The question is at which biaxial strain in the (0001) plane the volume per atom of Sc2AlIn2N5 (R3m) reaches 11.31 Å³, within 0.02 Å³, and PBEsol calculations in VASP are used to find it. The calculations can only be done at -0.8, 0, +0.8 and +1.6 %, not at values in between.

A first calculation at 0 % comes out at 11.17 Å³. At this point the result is too low. We know that stretching a crystal usually gives it more volume, so the search moves to +1.6 %, and that run gives 11.44 Å³. From a straight line through the last two runs, the target should be met at around +0.83 %. The closest setting is +0.8 %, and it gives 11.31 Å³. That is within the tolerance of the target, so the search stops here.